For AlMo3 (Pm-3n), the pressure is sought at which the mean nearest-neighbour distance equals 2.5037 Å, with a tolerance of 0.0020 Å. The values are obtained from calculations with LDA in GPAW 26.7.0. The set of permitted settings comprises 0, 3, 6 and 12 GPa and nothing beyond these.

At 0 GPa, the first run produces a value of 2.5146 Å. It is known that pressure usually brings the atoms closer together. As the value at this stage is too high, the search proceeds to 3 GPa, which gives 2.5047 Å. The result is therefore close enough to the target of 2.5037 Å, and the search ends after two runs.